The search covers 9 crystals that contain zirconium and seeks an elastic constant C11 of 167.0 GPa, within 10.0 GPa. The elastic constant C11 of each candidate is calculated separately with PET-OMAD-S in UPET. The following table reports the formation energy of each candidate from earlier calculations.

| candidate | structure | formation energy (eV/atom) |
|---|---|---|
| ZrHfTi2Nb2N6 | P3m1 | −1.6863 |
| ZrHf2C2N | I4mm | −1.3610 |
| Zr2TiN3 | I4/mmm | −1.9170 |
| ZrTaCN | P4/mmm | −1.2703 |
| MgZrOs2C4 | P4mm | 0.3692 |
| ZrSi4Ge5 | I-4m2 | 0.1287 |
| ZrPdGe | half-Heusler | −0.8232 |
| ZrCu2Bi2 | P-3m1 | −0.1096 |
| Zr3Si3N8 | P31c | −1.2530 |

Among crystals that contain zirconium, a higher formation energy mostly goes with a smaller value of elastic constant C11, according to earlier results. The search makes use of this. The calculation for Zr2TiN3, taken first, yields 414.1 GPa. This result is too high, so the next candidate has a higher formation energy: ZrPdGe, with −0.8232 eV/atom. It gives 169.7 GPa. The crystal therefore meets the requirement, and no further candidate is examined.